At what biaxial strain in the (001) plane does GaB4P5 (Cm) reach a minimum direct gap of 1.111 eV, within 0.006 eV? I addressed this with a series of LAK calculations in VASP. For the geometries, I used structures relaxed beforehand with a different method, PBEsol. Calculations can be carried out only at the following settings: -1.2, 0, +1.2 and +2.4 %.

The first run, at +2.4 %, gave 1.166 eV. Starting from an extreme setting gave a value that was too high. With every remaining setting on one side, 0 % was tried next, and the result was 1.109 eV. This is close enough to 1.111 eV to fall within the tolerance, so no further runs were needed. Between the computed settings, 1.111 eV would be reached exactly at approximately +0.08 %.